Dependence of the electron affinity of GeSe (Pnma) on the number of layers

For GeSe (Pnma), the number of layers is varied until the calculated electron affinity equals 3.33 eV within 0.02 eV. All runs use LAK in VASP 6.6.1. All structures had first been relaxed using rev-vdW-DF2, and these calculations start from the relaxed geometries. Calculations are available only at the settings 1, 2, 3 and 4 layers.

A first calculation at 4 layers gives a value of 3.53 eV. First run: extreme setting, value too high. Only the settings on one side remain, so 2 layers comes next. Result: 3.32 eV. This meets the target of 3.33 eV within the tolerance, and the search concludes after two runs.